The question for CrAsSe4 (single layer) is at which biaxial strain in its plane its film height reaches 3.004 Å, within 0.007 Å. We are answering it with PBEsol calculations in GPAW. We can carry out the calculations at -3, -1.5, 0, +1.5 and +3 %, and at no other settings.

First up is the run at 0 %, which gives 2.966 Å. That is too low, and one run doesn't tell us which way to go, so we tried -3 % next. It gives 3.043 Å.

From the last two points, a straight line hits the target at roughly -1.5 %. The closest setting on offer is -1.5 %, with a result of 3.004 Å. This is close enough to the target of 3.004 Å, and we stop after three runs.